Finding a crystal with a given formation energy among crystals of space group Pmn2_1

Task: find which of 8 crystals of space group Pmn2_1 had a formation energy of -0.22 eV/atom, within 0.02 eV/atom. The formation energy was calculated with r2SCAN+D4 in the unnamed plane-wave code, one candidate at a time.

For each candidate the mean nearest-neighbour distance had been calculated before. The table gives these values.

```
candidate   mean nearest-neighbour distance (Å)
CuAgAs2Te2                                2.486
GaAlP2                                    2.357
CuAgAs2S2                                 2.291
Ga2PN                                     2.051
In2PN                                     2.259
Al2PN                                     2.012
B2PN                                      1.677
GaAlSb2                                   2.649
```

Previous results for crystals of space group Pmn2_1 had shown that the formation energy was mostly higher where the mean nearest-neighbour distance was larger. This was used to pick candidates. Run 1 was on GaAlP2. The formation energy came to -0.63 eV/atom. Too low, so a crystal with a larger mean nearest-neighbour distance was taken next: GaAlSb2 (mean nearest-neighbour distance 2.649 Å). It gave -0.22 eV/atom. Its result lay within the tolerance, so this was the crystal looked for. The search ended after two runs.